Finding the biaxial strain in the (001) plane that gives ZrHfO4 (Pmmn) the wanted in-plane stress

For ZrHfO4 (Pmmn), the task is to tune the biaxial strain in the (001) plane until the in-plane stress is −9.66 GPa to within 0.90 GPa. The calculations were done with PBEsol in VASP. We can only run at -1.5, -0.75, +0.75 and +1.5 %, which means the closest match among those is the best we can report.

First run: −0.75 %, giving −4.56 GPa. As the value is too high and more stretching needs more tensile stress, the search shifts to −1.5 %. That run gave −9.33 GPa. Good enough, as it's inside the tolerance, and the search ends there.